We are looking for a band gap of 0.746 eV, within 0.050 eV, among 13 crystals of space group Cm that contain tellurium. The band gap is calculated for one crystal at a time, with PBE in GPAW. The structures used here were relaxed beforehand with PBEsol.

We already know the mean atomic mass of every candidate, as listed below.

| candidate | mean atomic mass (u) |
|---|---|
| Ge2Bi2Te4Se | 128.07 |
| Hg3PbTe4 | 164.92 |
| Zn3Cd3Te5S | 100.29 |
| MgZnTe2 | 86.22 |
| Mg5HgTeSe4S | 66.47 |
| Cd6TeSe4S | 95.83 |
| Zn4Be2Te3Se3 | 74.94 |
| Be3Cd4Te6Se | 94.37 |
| Mg5HgTe2Se3S | 70.52 |
| MnZnCd2Te4 | 106.94 |
| Zn3PbTe2Se2 | 102.06 |
| Mg2ZnHgTe4 | 103.12 |
| Ge2Sb2Te3Se2 | 103.28 |

For crystals of space group Cm that contain tellurium, earlier results show the mean atomic mass and the band gap mostly moving in opposite directions, so a higher mean atomic mass suggests a smaller band gap. That guides our choice.

Starting with MgZnTe2, we get 1.619 eV. Since the result exceeds the target, the next candidate has a higher mean atomic mass. This is Ge2Bi2Te4Se (128.07 u), which gives 0.327 eV. The last two results define a straight line that meets the target at a mean atomic mass of around 114.50 u. The nearest remaining crystal is MnZnCd2Te4 (106.94 u), which gives 0.632 eV. Drawing a straight line through the last two points, we expect the target near a mean atomic mass of 99.04 u. The closest candidate left is Zn3Cd3Te5S, at 100.29 u. Its result is 0.697 eV. So this crystal is the one we were looking for.